We search 10 crystals of space group Cm for a formation energy of -0.4526 eV/atom within 0.1000 eV/atom, computing one candidate at a time with SevenNet-0+D3(BJ) in SevenNet.

The following table shows, for each candidate, the mean nearest-neighbour distance that earlier calculations report.

| candidate | mean nearest-neighbour distance (Å) |
|---|---|
| Mg2Zr3TiO10 | 2.00 |
| ZrTi3SO7 | 1.91 |
| MgSnO2 | 2.05 |
| YSc4GaN6 | 2.18 |
| YSc4AlN6 | 2.16 |
| Sb4Te2Se3S | 2.86 |
| Sc2GaInO6 | 2.00 |
| Al2Ga2SbAs3 | 2.47 |
| In3TeSeS | 2.64 |
| YSc4InN6 | 2.23 |

Earlier results for crystals of space group Cm show that a larger mean nearest-neighbour distance mostly goes with a higher formation energy. We use this to choose the next candidate.

For Mg2Zr3TiO10, the first candidate, you obtain -3.1678 eV/atom.

That is too low, so the next candidate has a larger mean nearest-neighbour distance: Sb4Te2Se3S, with 2.86 Å. It gives -0.2639 eV/atom.

Since the value exceeds the target, In3TeSeS comes next, with a smaller mean nearest-neighbour distance of 2.64 Å. It gives -0.4458 eV/atom.

That matches the target of -0.4526 eV/atom, and the search ends after three runs.